One at a time, 9 crystals that contain nitrogen are calculated with LDA in SIESTA until one has an effective electron mass of 0.097 mₑ, within 0.010 mₑ. Before these calculations, all structures had been relaxed with r2SCAN.

Known values of minimum direct gap from earlier calculations:

| candidate | minimum direct gap (eV) |
|---|---|
| Y2In3BN6 (Cm) | 0.9 |
| Hf3Ge3N8 (P-6) | 1.5 |
| YIn4N5 (I4/m) | 0.7 |
| ScAl3In4N8 (Pm) | 1.2 |
| MgSiGeSnN4 (Cm) | 1.5 |
| YSc2InN4 (C2/m) | 1.2 |
| Ba2NF (P-3m1) | 1.6 |
| Al3In2BN6 (Cm) | 1.7 |
| Sc3In2N5 (Immm) | 1.0 |

For crystals that contain nitrogen, earlier results link a larger minimum direct gap to a larger effective electron mass in most cases, which guides the choice of candidate.

1. For Al3In2BN6, the first candidate, the effective electron mass is 0.268 mₑ.
2. This is more than the target, which points toward a smaller minimum direct gap. ScAl3In4N8, with 1.2 eV, gives 0.192 mₑ.
3. This is above the target. A candidate with a smaller minimum direct gap should help, and Y2In3BN6 has one, at 0.9 eV. Its result is 0.228 mₑ.
4. The step to Y2In3BN6 went away from the target despite the rule of thumb. Since the minimum direct gap is not all that counts, the search goes on. Since the result is too high, YIn4N5, whose minimum direct gap is smaller at 0.7 eV, was calculated next, giving 0.103 mₑ.

This crystal is the one looked for, found after four runs.